For MnFeNiPt (Pmmm), the aim is a lattice parameter c of 3.660 Å, within 0.001 Å. The pressure is varied, and each setting is calculated with PBEsol in VASP. The accessible settings are limited to 0, 1.5, 3 and 4.5 GPa.

A first run at 0 GPa gives 3.679 Å. Because pressure usually shortens the lattice parameters, the search can respond to a value that is too high in a definite way. It continues with 1.5 GPa. That run gives 3.672 Å. A straight line through the last two runs reaches the target at about 4.1 GPa. The nearest available setting is 4.5 GPa, which gives 3.660 Å. This meets the target of 3.660 Å within the tolerance. Three runs were needed in total.